### Which of the crystals that contain nitrogen has the target shear modulus?

Among 15 crystals that contain nitrogen, we want one whose shear modulus comes to 48.78 GPa, within 5.00 GPa. Calculations run one candidate at a time with optB86b-vdW in VASP 6.6.1.

The table below lists the volume per atom for each candidate, taken from earlier calculations.

```
candidate    structure  volume per atom (Å³)
Al4PN3           P-43m                 12.73
CrN             I4/mmm                  8.71
GaN        zinc blende                 11.55
AlN          rock salt                  8.34
HfN          rock salt                 11.51
Sc2AlN3          P-3m1                 10.36
InN          rock salt                 12.81
YScN2           P4/mmm                 13.03
InN        zinc blende                 15.82
Sc3AlN4          P-43m                 13.41
ScN        zinc blende                 14.43
AlN        zinc blende                 10.57
ScN          rock salt                 11.33
ScAl3N4          P-43m                 11.49
ScAlN2           P-4m2                 12.44
```

In earlier results for crystals that contain nitrogen, the ones whose volume per atom is larger mostly have a shear modulus that is lower, so the volume per atom is a useful guide here. First up is YScN2, with a shear modulus of 139.32 GPa. Being too high, this points towards a larger volume per atom. The candidate InN (zinc blende), with a volume per atom of 15.82 Å³, gives 49.86 GPa. With that, the crystal we were after is found, after two runs.